This entry records a search for the share of Ti replaced by Zr that brings the lattice parameter b of Hf4Ti3IrSi8 (Pm) to 3.816 Å, with a tolerance of 0.003 Å. Each run uses PET-OMat-S in UPET 0.3.1. The settings open to calculation are limited to 0, 33.3, 66.7 and 100 %.

Starting at 0 %, the result is 3.760 Å. With the first result too low at an end of the range, only one side of the settings was left to try. Setting 66.7 % came next and yielded 3.786 Å. The last step went the right way but not far enough, so the next run is at 100 %. It gives 3.814 Å. As this is within the tolerance around the target, the search ends.